Bulk modulus among crystals of space group P3m1

This entry seeks, among 13 crystals of space group P3m1, one with a bulk modulus of 48 GPa, within 1 GPa. The bulk modulus is calculated for one candidate at a time with Stillinger-Weber in LAMMPS. Below, the volume per atom of each candidate is given as found in earlier calculations.

```
candidate    volume per atom (Å³)
Zn4Cd4Te7Se                  30.2
Zn3CdSe4                     23.9
Zn5Cd3S8                     21.5
Zn3HgSe4                     24.0
Cd6TeSeS4                    26.7
Zn4TeS3                      22.2
Zn5Hg3SeS7                   22.1
Hg8Te2Se3S3                  28.1
ZnCd2HgSe4                   26.4
Zn2Cd4TeS5                   24.5
Zn3HgTe2SeS                  25.8
HgZnTe2                      30.9
Zn6Se5S                      22.3
```

For crystals of space group P3m1, earlier results show that the bulk modulus is mostly lower where the volume per atom is larger. This rule guides which candidate comes next.

The first candidate is Zn4TeS3, with a bulk modulus of 107 GPa. With the result too high, HgZnTe2 is chosen for its larger volume per atom of 30.9 Å³. It returns 48 GPa. HgZnTe2 meets the target with 48 GPa, after two runs.